Among 8 crystals of three elements, one is sought whose minimum direct gap equals 2.9 eV within 0.1 eV. The candidates are calculated one after the other with HSE06@PBE in GPAW. The structures entering these calculations were taken from an earlier relaxation with r2SCAN. The following table gives the mean atomic mass of all candidates, as known beforehand.

| candidate | structure | mean atomic mass (u) |
|---|---|---|
| AlIn2P3 | Imm2 | 58.3 |
| K3SbSe4 | R3c | 69.4 |
| ZnPt3O6 | Cmmm | 74.7 |
| Ag2CO3 | P2_1/m | 46.0 |
| Rb4SiO4 | P-1 | 48.2 |
| Si3SnO8 | Cmmm | 27.6 |
| AlIn3N4 | Cm | 53.4 |
| Ga7BP8 | Pm | 46.7 |

The choice is guided by earlier results for crystals of three elements: where the mean atomic mass is higher, the minimum direct gap mostly takes a smaller value. The first crystal calculated is AlIn3N4, with a result of 1.3 eV. As the value falls short of the target, the next candidate should have a lower mean atomic mass. This is Ag2CO3, at 46.0 u, which gives 2.6 eV. To raise the result, the search moves to a lower mean atomic mass: Si3SnO8, with 27.6 u, gives 5.5 eV. Since the required mean atomic mass should lie between 27.6 u and 46.0 u, as the results and the guiding rule indicate, and since no untried candidate has a mean atomic mass in that interval, the search closes without a result. The closest value found was Ag2CO3's, 2.6 eV.